Which of 10 films with (001) faces has an ionisation energy of 6.784 eV, within 0.090 eV? Calculations with PBE in the unnamed plane-wave code, one candidate at a time, can find out.

As a starting point, here is the band gap of each candidate from earlier calculations.

| candidate | crystal structure | film | band gap (eV) |
|---|---|---|---|
| HfSe2(001) | P2_1/c | 13.2 Å | 1.0 |
| CdAs(001) | Pbca | 8.2 Å | 0.7 |
| BaF2(001) | Pnma | 16.0 Å | 5.9 |
| RbBiO2(001) | C2/c | 10.1 Å | 2.2 |
| PbS(001) | rock salt | 12.1 Å | 1.4 |
| RbCl(001) | rock salt | 16.7 Å | 4.7 |
| HfTiO4(001) | P2/c | 7.6 Å | 2.5 |
| PdTe2(001) | Pa-3 | 6.7 Å | 0.2 |
| Pb3Se2S(001) | Immm | 19.6 Å | 0.3 |
| LiBr(001) | rock salt | 16.5 Å | 4.9 |

Previous results offer a hint for films with (001) faces: where the band gap is larger, the ionisation energy is mostly higher too.

The search starts with PbS(001), which gives 4.508 eV. To bring the value up, a crystal with a larger band gap is chosen: BaF2(001), at 5.9 eV. It gives 6.809 eV. That matches the target of 6.784 eV, so this crystal is the one sought.